# A crystal with a set maximum zone-centre phonon frequency without LO shift among crystals of space group Cm

One at a time, 10 crystals of space group Cm are calculated with PET-OMAD-S in UPET 0.3.1 until one reaches a maximum zone-centre phonon frequency without LO shift of 331.6 cm⁻¹, within 20.0 cm⁻¹.

For each candidate, the bulk modulus from earlier calculations is as follows:

```
candidate,bulk modulus (GPa)
ScAl2In3N6,150.68
Ga3In3Sb5As,46.52
ZnCdHgTe3,42.88
Al4Sb2AsP,61.32
Si5Ge5PbC,76.74
Si3Ge3Pb2,55.95
W2Si3Ge,207.62
Al2In3SbAs4,54.66
In4SbAs2P,51.60
VGaC2,169.64
```

Earlier results for crystals of space group Cm show that a higher bulk modulus mostly goes with a higher maximum zone-centre phonon frequency without LO shift. This guides the choice.

1. The first run, on ScAl2In3N6, yields 683.6 cm⁻¹.
2. Above the target. Next is Si3Ge3Pb2, whose bulk modulus is lower at 55.95 GPa, giving 441.6 cm⁻¹.
3. This is too high, so the next candidate has a lower bulk modulus: Ga3In3Sb5As, at 46.52 GPa. It gives 230.7 cm⁻¹.
4. Below the target. Next is Al2In3SbAs4, whose bulk modulus is higher at 54.66 GPa, giving 338.4 cm⁻¹.

That matches the target of 331.6 cm⁻¹, so this is the crystal sought. The search ends after four runs.